### Tuning the volume per atom of TaNbC2 (R-3m) by strain along [11-20] under uniaxial stress

At what strain along [11-20] under uniaxial stress would the volume per atom of TaNbC2 (R-3m) reach 11.33 Å³, within 0.01 Å³? Calculations with PBE in CP2K 2026.2 were used to find out. Only a fixed set of settings was available for the simulations: 0, +1, +2 and +3 %.

At 0 %, the starting point, the result was 11.15 Å³. The value so far was too low. Since stretching a crystal usually gives it more volume, the next run used +1 %, which gave 11.21 Å³. A straight line through the last two runs reached the target at about +3.0 %. The nearest available setting was +3 %, which gave 11.33 Å³. This result fell within the tolerance, so no further runs were needed. In all, the search took three runs.